Using CP2K with PBE, we search for the pressure at which ZnCO3 (R-3c) has a density of 4.833 g/cm³, to within 0.030 g/cm³. Runs can be done at 0, 5, 10, 15 and 20 GPa, but not at any setting in between or beyond.

A first calculation at 0 GPa yields 4.224 g/cm³. So far the value is too low. Since pressure raises the density, the next setting to try is 5 GPa, which gives 4.401 g/cm³.

Drawing a straight line through the last two points puts the target near 17.2 GPa, so we run at 15 GPa, the closest setting available, and get 4.694 g/cm³. A linear estimate from the last two runs points to about 19.7 GPa. We use 20 GPa, the nearest setting we can run, and obtain 4.821 g/cm³. That falls close enough to 4.833 g/cm³, and the search is done.